### Finding the pressure that gives CdSe (zinc blende) a chosen volume per atom

Calculations with PBE, run in the unnamed plane-wave code, can tell us at which pressure the volume per atom of CdSe (zinc blende) comes to 31.5 Å³, within a tolerance of 0.3 Å³. It helps to keep in mind that the calculations cover just -2, -1, 0, 0.3, 0.7, 1.5, 3, 5, 7.5 and 10 GPa, and nothing beyond these settings.

Starting at 5 GPa, the calculation returns 27.2 Å³. It is known that pressure lowers the volume per atom. Because the result obtained so far is too low, the next run uses 1.5 GPa, and it yields 28.8 Å³. A straight line through the last two runs reaches the target at about -4.41 GPa. The nearest available setting is -2 GPa, which gives 31.3 Å³. With this, the target of 31.5 Å³ is met within the tolerance, and no further runs are needed.